Screening crystals that contain tungsten for a target formation energy

The search covered 11 crystals that contain tungsten, and the aim was a formation energy of −0.2251 eV/atom, within 0.0300 eV/atom. The formation energy was obtained for each candidate in turn with MACE-MPA-0 in MACE 0.3.16.

Previous calculations supplied the volume per atom of all candidates, which are set out in the following table.

```
candidate  structure  volume per atom (Å³)
CrWMo2N4       P-3m1                 9.662
HfWSiGe         Pmmm                16.415
Ti2W2C3N        Fmm2                10.308
AlFe2W       Heusler                12.421
Ta3Al5W2      P4/mmm                16.151
NbW3            Cmmm                16.526
TaNbWP3         P3m1                15.037
AgW3            Cmmm                16.316
TaCuIr3W         R3m                15.124
WGeC2            R3m                12.437
TiRu2W          Pmma                14.780
```

Earlier results for crystals that contain tungsten had shown that those with a larger volume per atom mostly had a higher formation energy, and this guided the choice.

The first crystal calculated was Ti2W2C3N. Its formation energy came out at −0.3707 eV/atom. Since the result was too low, the search moved to AlFe2W, a crystal with a larger volume per atom of 12.421 Å³. Its value was −0.2137 eV/atom. This crystal was therefore the one sought, and the search ended after two runs.